## Finding the right pressure for a chosen volume per atom in FeC5O5 (C2/c)

The aim is to find the pressure that gives FeC5O5 (C2/c) a volume per atom of 13.8 Å³, within 0.2 Å³. This is worked out with a series of calculations using HSE06+D3 in VASP. Results can be obtained for 0, 2, 4 and 6 GPa and nothing in between.

A first calculation at 0 GPa yields 15.9 Å³. Physics gives a clear hint here, since pressure lowers the volume per atom. As the value so far is too high, the next step is 2 GPa, which yields 13.8 Å³. That is close enough, and the search ends.